The question is which of 13 crystals of two elements has a mean nearest-neighbour distance of 2.605 Å, within 0.020 Å. I calculated candidates one at a time using PBEsol in VASP.

This table gives the mean atomic mass of each candidate, known before the search.

| candidate | structure | mean atomic mass (u) |
|---|---|---|
| Bi2Te3 | C2/c | 160 |
| SbS2 | C2/c | 62 |
| SiGe4 | R-3m | 64 |
| Ti2Pt | antifluorite | 97 |
| WTe2 | Pa-3 | 146 |
| AgPt7 | Fm-3m | 184 |
| AgPb | P4/nmm | 158 |
| TiCu | Pmma | 56 |
| LiAg3 | P6_3/mmc | 83 |
| HfSn | P2_13 | 149 |
| SiO2 | I-4m2 | 20 |
| CoCu5 | R-3m | 63 |
| Ti2Pt | Immm | 97 |

Earlier results for crystals of two elements show that those with a higher mean atomic mass mostly have a larger mean nearest-neighbour distance. I used this to guide the choice.

1. The first candidate is AgPt7, and its mean nearest-neighbour distance comes out as 2.775 Å.
2. Too high. I moved to AgPb, whose mean atomic mass is lower at 158 u, and got 2.940 Å.
3. AgPb did not follow the rule of thumb and moved away from the target, so mean atomic mass alone does not decide it. The search goes on. Since the result is above the target, I picked Ti2Pt (antifluorite), with a lower mean atomic mass of 97 u. Its result is 2.617 Å.

This is the crystal I was looking for, so the search ends here.